### Finding the strain along [110] under uniaxial stress that gives K2S (antifluorite) the right uniaxial stress

To settle which strain along [110] under uniaxial stress yields a uniaxial stress of -0.175 GPa for K2S (antifluorite), within 0.040 GPa, a series of PBEsol calculations was run in CP2K. Because runs can only be performed at -1.5, -0.75, +0.75 and +1.5 %, the question comes down to choosing among these settings.

At -1.5 %, the opening run comes out at -0.375 GPa. It is known that more stretching needs more tensile stress. Since the value found so far is too low, the search shifts accordingly to -0.75 %, where the result is -0.188 GPa. This settles the question: at -0.75 % the value comes to -0.188 GPa, within range of -0.175 GPa, and it took two runs to get there.